This section locates, by PBE calculations in GPAW, the biaxial strain in the (0001) plane for which the density of Cd2TeSe (P3m1) equals 5.298 g/cm³ within 0.020 g/cm³. Calculations are available only at -3, -1.5, 0, +1.5 and +3 %.

The calculation at 0 %, the starting point, gives 5.481 g/cm³.

The value so far is too high. Since stretching a crystal usually lowers its density, the next run used +1.5 %, which gave 5.382 g/cm³.

The linear estimate from the last two runs places the target near +2.8 %. We run at +3 %, the closest available setting, and obtain 5.285 g/cm³.

The target of 5.298 g/cm³ is thus met within the tolerance, and the search stops here.